Goal: find which of 11 crystals that contain germanium has a band gap of 0.4 eV, within 0.1 eV. We calculate the band gap one candidate at a time with TPSS in VASP 6.6.1. Each candidate's mean nearest-neighbour distance is known from previous calculations and listed below.

| candidate | structure | mean nearest-neighbour distance (Å) |
|---|---|---|
| Si3GeO8 | Cmmm | 1.79 |
| Si7Ge | P-43m | 2.37 |
| Pd2SiGe | Pmc2_1 | 2.48 |
| LaGe2 | I4_1/amd | 2.79 |
| Ge3N4 | Fd-3m | 1.95 |
| Si5Ge | I-4m2 | 2.37 |
| GeSnO4 | I4_1md | 1.93 |
| Si4GeSn2C | Cm | 2.21 |
| Ge3C5 | Cm | 1.79 |
| TaGe | zinc blende | 2.52 |
| Si3Ge | P3m1 | 2.37 |

Earlier results for crystals that contain germanium show that those with a larger mean nearest-neighbour distance mostly have a smaller band gap, which helps pick the next candidate.

Pd2SiGe goes first and gives 0.0 eV.

That falls short. Trying a smaller mean nearest-neighbour distance with Si7Ge (2.37 Å) gives 0.4 eV.

This is the crystal we were looking for, found after two runs.